Here we search for one setting. What biaxial strain in the (11-20) plane brings the mean nearest-neighbour distance of AlBP2 (R3m) to 2.0701 Å? We accept any result within 0.0010 Å. The runs use GPAW 26.7.0 with PBEsol. Our choice is limited to -1.5, -1, -0.5 and 0 %. Any other setting is outside what we can compute.

We start at 0 %. The result is 2.0777 Å.
We are too high at the moment. Recall that stretching a crystal usually moves its atoms apart. This points us to -0.5 %, which gives 2.0703 Å.
This is close enough to the target of 2.0701 Å. We stop here.